Which of these 12 films that contain tin reaches a surface energy of 0.717 J/m², within 0.040 J/m²? We find out by running MACE-MPA-0 in MACE 0.3.16 on one candidate after another.

The table lists the mean nearest-neighbour distance of each candidate, as known from earlier calculations.

| candidate | crystal structure | film | mean nearest-neighbour distance (Å) |
|---|---|---|---|
| Ag3Sn(001) | Pmmn | 5.3 Å | 2.930 |
| Mn2FeSn(100) | Ama2 | 8.6 Å | 2.586 |
| NiIrSn4(101) | P4/mmm | 14.5 Å | 2.712 |
| Mn3Sn(0001) | P6_3/mmc | 8.5 Å | 2.623 |
| Sn3Te2S(10-10) | P-3m1 | 11.2 Å | 2.927 |
| CsKSnCl6(110) | F-43m | 11.1 Å | 2.698 |
| LiInSn(110) | half-Heusler | 9.4 Å | 2.925 |
| TiFe2Sn(110) | Heusler | 6.3 Å | 2.582 |
| CoNiCuSn(010) | P2_1/m | 4.3 Å | 2.485 |
| CuPtSn2(010) | Pnnm | 7.1 Å | 2.657 |
| GeSnN2(010) | Ima2 | 11.7 Å | 1.946 |
| Cu2PdSn(010) | P2_1/m | 4.4 Å | 2.613 |

The choice is guided by earlier results for films that contain tin, in which those with a larger mean nearest-neighbour distance mostly have a lower surface energy. The first candidate is LiInSn(110), and its surface energy comes out as 0.422 J/m². The value is too low. Going to a smaller mean nearest-neighbour distance, the next candidate is NiIrSn4(101) at 2.712 Å, giving 0.636 J/m². A straight line through the last two results puts the target at a mean nearest-neighbour distance of about 2.631 Å. Of those left, Mn3Sn(0001) comes nearest (2.623 Å), and it gives 1.222 J/m². Drawing a straight line through the two latest results, we expect the target near a mean nearest-neighbour distance of 2.700 Å. We take CsKSnCl6(110) (2.698 Å) and get 0.069 J/m². Going by a straight line through the last two points, a mean nearest-neighbour distance of about 2.656 Å should hit the target. The nearest candidate left is CuPtSn2(010) (2.657 Å), giving 0.704 J/m². This is the crystal we were looking for, found after five runs.